## Which of the crystals that contain zinc has the wanted elastic constant C11

One candidate at a time, SevenNet-l3i5 calculations in SevenNet 0.13.0 give the elastic constant C11 of 11 crystals that contain zinc, until one reaches 236.0 GPa within 9.0 GPa.

The candidates and their mean nearest-neighbour distances, as found in earlier calculations, are these:

```
candidate           mean nearest-neighbour distance (Å)
Zn3Bi2 (Pn-3m)                                    2.863
Mg2ZnCdO4 (P4/mmm)                                2.226
ZnGaInTe4 (I-4)                                   2.707
Zn2Cd2Te3Se (R3m)                                 2.689
TiZnCS (R3m)                                      2.084
Zn4TeSe3 (P3m1)                                   2.510
MgZnAl4O8 (F-43m)                                 1.939
Li2Zn2AgAu (P-6m2)                                2.609
ZnCoTe2 (P-3m1)                                   2.668
ZnCuSi2O6 (R3)                                    1.826
Zn2PCl (P-6m2)                                    2.454
```

The choice of candidate follows a pattern seen earlier for crystals that contain zinc. Where the mean nearest-neighbour distance is larger, the elastic constant C11 is mostly lower.

We begin with ZnCoTe2. Its elastic constant C11 comes out as 111.1 GPa. This is too low, so a crystal with a smaller mean nearest-neighbour distance is next: Mg2ZnCdO4, with 2.226 Å. It gives 234.1 GPa. This crystal is therefore the one sought, and the search ends after two runs.